From a set of 12 crystals of space group P3m1 that contain oxygen, a crystal with an effective electron mass of 0.188 mₑ, within 0.040 mₑ, is to be found. For this, PBE calculations in SIESTA are carried out on one candidate after another. Prior to these calculations, the structures had been relaxed with PBEsol.

The following table gives, for each candidate, the band gap taken from earlier calculations.

```
candidate  band gap (eV)
Mg3BeO4            3.976
La2YScO6           3.584
ScAlO3             3.568
MgZnGe2O4          0.761
ZrSi2GeO8          4.088
La2YAlO6           2.750
ZrHfTiO6           1.942
HfSi2GeO8          4.108
MgZnCd2O4          0.428
Zn3BeO4            1.491
ZrHfGeO6           2.144
Si2GeSnO8          3.053
```

For crystals of space group P3m1 that contain oxygen, the effective electron mass is mostly larger where the band gap is larger, according to earlier results. This relation informs the selection.

Beginning with La2YScO6, the calculation yields an effective electron mass of 1.308 mₑ. The result lies above the target. Moving to a smaller band gap, the next candidate is MgZnCd2O4 (0.428 eV), which gives 0.119 mₑ. The straight line defined by the two most recent results reaches the target at a band gap near 0.611 eV. Accordingly, MgZnGe2O4 is calculated next, its band gap of 0.761 eV being the closest among those left. The result is 0.533 mₑ. After three runs, the search ends without a crystal at the target of 0.188 mₑ. The results obtained and the search rule place the expected band gap between 0.428 eV and 0.761 eV, but no candidate that remains untested lies in that range. The nearest value was recorded for MgZnCd2O4, at 0.119 mₑ.